### Search among crystals of three elements for a target minimum direct gap

To identify which of 13 crystals of three elements reaches a minimum direct gap of 1.14 eV, within 0.10 eV, the candidates are calculated in turn with PBE in SIESTA. The candidates are listed below together with their formation energy, taken from earlier calculations.

| candidate | formation energy (eV/atom) |
|---|---|
| B2PN (P3m1) | −0.36 |
| HfNF (half-Heusler) | −2.57 |
| Mg3CdO4 (Pm-3m) | −2.23 |
| CsAu3O2 (P-3m1) | −0.40 |
| Sc5GaN6 (P-6m2) | −1.73 |
| CaZn2P2 (P-3m1) | −0.76 |
| Ga5In3N8 (P3m1) | −0.30 |
| VIrO3 (R3c) | −1.36 |
| Sr4PtO6 (R-3c) | −2.41 |
| CsAlH4 (Pnma) | −0.34 |
| ScTaO4 (P-4m2) | −3.13 |
| TaBiO4 (Cmmm) | −2.05 |
| Mg2ZnO3 (P-3m1) | −2.33 |

Among crystals of three elements, a smaller minimum direct gap is mostly seen where the formation energy is higher, according to earlier results. This guides the selection.

1. As the first candidate, Ga5In3N8 is calculated, and its minimum direct gap comes out as 0.28 eV.
2. The result falls short of the target, and a candidate with a lower formation energy is therefore chosen, namely CaZn2P2 (−0.76 eV/atom). It yields 1.12 eV.

This crystal is therefore the one sought, and the search is ended.